## Looking through crystals that contain gadolinium for the right volume per atom

We have 13 crystals that contain gadolinium and want one whose volume per atom is 20.52 Å³, give or take 0.40 Å³. The volume per atom is calculated with PBE+U in VASP, one candidate at a time.

Each candidate's mean atomic mass is known in advance, and the list is below.

<table>
<tr><th>candidate</th><th>structure</th><th>mean atomic mass (u)</th></tr>
<tr><td>GdReB4</td><td>Pbam</td><td>64.45</td></tr>
<tr><td>Gd2In6Cd2Pt</td><td>P4/mmm</td><td>129.39</td></tr>
<tr><td>Gd4Ni13C4</td><td>Cmmm</td><td>68.57</td></tr>
<tr><td>Gd2AuSi2Ge</td><td>Fmmm</td><td>106.71</td></tr>
<tr><td>GdCr4Al8</td><td>I4/mmm</td><td>44.70</td></tr>
<tr><td>Gd2Re2Br2O7</td><td>C2/m</td><td>73.75</td></tr>
<tr><td>Gd2MgPt9</td><td>R3m</td><td>174.54</td></tr>
<tr><td>Gd2Pd2Sn</td><td>P4/mbm</td><td>129.21</td></tr>
<tr><td>Gd6Ga4Pt13</td><td>Im-3m</td><td>163.41</td></tr>
<tr><td>GdZn10Ru2</td><td>Cmcm</td><td>77.94</td></tr>
<tr><td>Gd3CrBeS7</td><td>P6_3</td><td>63.10</td></tr>
<tr><td>Gd5Ga11Ni6</td><td>Cmmm</td><td>86.61</td></tr>
<tr><td>Ba2GdZnHg10</td><td>Immm</td><td>178.80</td></tr>
</table>

In earlier results for crystals that contain gadolinium, those with a higher mean atomic mass have tended to show a larger volume per atom, and we use that to choose the next candidate.

The first candidate is Gd2In6Cd2Pt, and it gives 24.26 Å³. That is too high, so we moved to a crystal with a lower mean atomic mass: Gd5Ga11Ni6, at 86.61 u. It gives 17.43 Å³. A linear estimate from the last two results points to a mean atomic mass near 105.96 u. The nearest remaining candidate is Gd2AuSi2Ge (106.71 u), which gives 20.91 Å³. That matches the target of 20.52 Å³, so this crystal is our answer and the search is done.